### A crystal with the target ionisation energy among films that contain zinc

The aim of this search is an ionisation energy of 4.479 eV within 0.030 eV among 12 films that contain zinc. The ionisation energy of each candidate was calculated individually with PBE in GPAW. I took the geometries from a prior relaxation with PBEsol.

The table below gives the band gap of every candidate, taken from earlier calculations.

| candidate | crystal structure | film | band gap (eV) |
|---|---|---|---|
| MgZnSe2(11-20) | P3m1 | 6.1 Å | 2.5 |
| Zn2NCl(100) | Pna2_1 | 9.1 Å | 1.9 |
| Mg2Zn2Te3S(010) | Cm | 6.4 Å | 2.0 |
| Mg2Zn2Se3O(11-20) | – | 8 Å, O at the surface | 2.3 |
| MgZn2Te3(11-20) | P3m1 | 8.7 Å | 2.1 |
| MgZnHgTe3(100) | Imm2 | 8.9 Å | 1.4 |
| ZnSnP2(110) | I-42d | 4.0 Å | 1.2 |
| ZnSe(10-10) | wurtzite | 10.4 Å | 1.8 |
| Zn2Cd2SeS3(11-20) | – | 8 Å, Se at the surface | 2.2 |
| MgZnO2(110) | – | 8 Å, Zn at the surface | 1.3 |
| ZnCd3HgTe5(010) | Cm | 9.1 Å | 1.4 |
| ZnHgSeS(11-20) | P3m1 | 4.0 Å | 2.3 |

I picked the next candidate using a trend seen in earlier results for films that contain zinc, where those with a larger band gap mostly also have a higher ionisation energy.

1. Starting with Mg2Zn2Te3S(010), I obtain 5.496 eV.
2. Because this is too high, I picked MgZnO2(110) next, with a smaller band gap (1.3 eV). The calculation yields 4.484 eV.

This crystal is therefore the one I was looking for.